Calculations with PET-OMAD-S, carried out in UPET, are used to find the biaxial strain in the (10-10) plane that brings the volume per atom of InN (wurtzite) to 15.287 Å³, within 0.040 Å³. Calculations are available only at the following settings: -4.5, -3, -1.5 and 0 %.

Starting at 0 % yields 15.530 Å³.

So far the result is too high, and stretching a crystal usually gives it more volume. The search therefore moves to -1.5 %, which gives 15.283 Å³.

The search is complete after two runs, since the result lies within the tolerance.